Calculations with LDA in VASP search 8 films that contain germanium for an ionisation energy of 7.0 eV, within 0.1 eV. One candidate is calculated at a time. The calculations used structures relaxed beforehand with HSE06.

Earlier calculations provide the band gap of all candidates. They are collected in the table below.

```json
[
  {"candidate": "Ca2Ge3O8(110)", "crystal structure": "C2/m", "film": "15.4 Å", "band gap (eV)": 3.10},
  {"candidate": "HfGeO4(101)", "crystal structure": "I4_1/a", "film": "13.2 Å", "band gap (eV)": 3.43},
  {"candidate": "ZnGeO3(100)", "crystal structure": "Pnma", "film": "10.1 Å", "band gap (eV)": 1.65},
  {"candidate": "CdGeN2(010)", "crystal structure": "Pna2_1", "film": "13.7 Å", "band gap (eV)": 0.99},
  {"candidate": "K2Ge2Pb2O7(10-10)", "crystal structure": "P-3", "film": "15.0 Å", "band gap (eV)": 2.46},
  {"candidate": "GeN2(001)", "crystal structure": "Pa-3", "film": "9.4 Å", "band gap (eV)": 1.26},
  {"candidate": "SiGeN2O(010)", "crystal structure": "Cc", "film": "11.3 Å", "band gap (eV)": 2.49},
  {"candidate": "ZrGe2O6(10-11)", "crystal structure": "P-31m", "film": "12.4 Å", "band gap (eV)": 3.17}
]
```

Earlier results for films that contain germanium suggest a rule. A larger band gap mostly comes with a higher ionisation energy. Candidates were chosen with this in mind.

1. CdGeN2(010) is calculated first. Its ionisation energy comes out as 6.0 eV.
2. This falls short of the target. ZnGeO3(100) is chosen next, since its band gap of 1.65 eV is larger. The result is 7.0 eV.

This crystal is the one sought. The search needed two runs in total.